Sought: which of 16 films that contain lead has an ionisation energy of 6.62 eV, within 0.10 eV. The ionisation energy is calculated with r2SCAN in VASP 6.6.1, one candidate at a time. Earlier calculations give the following values of mean nearest-neighbour distance for the candidates.

| candidate | crystal structure | film | mean nearest-neighbour distance (Å) |
|---|---|---|---|
| PbF2(001) | Pnma | 7.6 Å | 2.35 |
| PbSnS2(010) | Amm2 | 6.1 Å | 2.54 |
| Li2GePbS4(100) | I-42m | 9.7 Å | 2.37 |
| Mg3SnPb2Se6(010) | C2/m | 18.5 Å | 2.74 |
| CdPb4Te4S(11-20) | R3m | 4.4 Å | 2.89 |
| AgPbAsS3(001) | P2_1/c | 3.6 Å | 2.39 |
| Pb3TeSe2(110) | P2/m | 11.4 Å | 2.93 |
| GePb3C2(11-20) | P3m1 | 5.9 Å | 2.18 |
| SnPbTe2(110) | P4/mmm | 9.5 Å | 3.12 |
| CdPbSe2(10-10) | P6_3mc | 11.0 Å | 2.71 |
| SnPbTeSe(11-20) | R3m | 8.8 Å | 2.85 |
| PbTe(110) | rock salt | 6.8 Å | 3.19 |
| MgPb2Te2Se(110) | I4mm | 6.3 Å | 2.83 |
| SnPb2Se3(100) | I4/mmm | 8.6 Å | 2.85 |
| Pb2TeSe(110) | P4mm | 9.5 Å | 2.94 |
| LiGaPb2O6(10-10) | P-31m | 14.0 Å | 1.97 |

Earlier results for films that contain lead show that those with a larger mean nearest-neighbour distance mostly have a lower ionisation energy. This was used to guide the choice.

1. A first calculation, for MgPb2Te2Se(110), gives 4.71 eV.
2. Below target, so the next candidate has a smaller mean nearest-neighbour distance: LiGaPb2O6(10-10) at 1.97 Å, giving 6.59 eV.

This crystal meets the target. The search was completed in two runs.